The biaxial strain in the (001) plane is sought at which the in-plane stress of ZrHfPb2O6 (Pmm2) comes to 4.9 GPa, to within 0.5 GPa. Runs use r2SCAN with VASP. The entries for this crystal cover -2, -1, +1 and +2 % and no other settings.

First run: -2 %, giving -4.5 GPa.

The value so far is too low. Since more stretching needs more tensile stress, the next run uses +1 %, which gives 2.6 GPa.

A linear estimate through the last two points gives about +2.0 %, so the next run is at +2 %. It yields 5.1 GPa.

This value is close enough to 4.9 GPa, so no further runs are needed. Total: three runs.